### Adjustment of the density of SiC (P6_3mc) by variation of the strain along [0001] under uniaxial stress

The density of SiC (P6_3mc) is to be brought to 3.219 g/cm³, within 0.006 g/cm³, by choice of the strain along [0001] under uniaxial stress. Runs at several settings are calculated with PBEsol in Quantum ESPRESSO. Only the settings -1.5, 0, +1.5 and +3 % can be used for the runs.

A first run at +3 % gives 3.144 g/cm³. Because stretching a crystal usually lowers its density, a value that is too low indicates on which side the next setting should lie. The setting +1.5 % was taken and yielded 3.184 g/cm³.

Linear estimation from the last two runs points to about +0.2 %, so 0 % is used as the nearest setting. This yields 3.223 g/cm³. The target of 3.219 g/cm³ is reached within the tolerance. No further settings were tried.